The aim of this search is to find which of 13 crystals that contain hafnium has an elastic constant C12 of 68.4 GPa, within 5.0 GPa. The elastic constant C12 is calculated with PET-OMat-S in UPET 0.3.1 for one candidate at a time. The volume per atom of each candidate, known from earlier calculations, is listed in the table below.

```
candidate   structure  volume per atom (Å³)
Hf2V            P-3m1                  19.7
ZrHf2C2N         P3m1                  12.4
YHfFe4          F-43m                  14.8
ZrHfNi6         P-6m2                  13.0
Ba2HfTe4       I4/mmm                  38.9
Hf3Sn3N8         R-3m                  13.5
HfCuN2       I4_1/amd                  11.6
Sr3HfMn2O9     P4/mmm                  12.6
Hf5NbCN5         P3m1                  11.7
HfTa2N3         P-6m2                  11.3
HfAlWC          P-6m2                  14.8
Zr2Hf3N5       I4/mmm                  11.8
ZrHf2N2           R3m                  14.2
```

For crystals that contain hafnium, it is known from earlier results that the volume per atom and the elastic constant C12 mostly move in opposite directions: those with a larger volume per atom tend to have a lower elastic constant C12. This served as a guide in choosing.

The first candidate is ZrHf2C2N, and its elastic constant C12 comes out as 123.4 GPa.

This is too high, so a crystal with a larger volume per atom is tried next: Hf2V, whose volume per atom is 19.7 Å³. It gives 72.2 GPa.

Since this lies within the tolerance, the crystal in question is the one sought, and the search stops after two runs.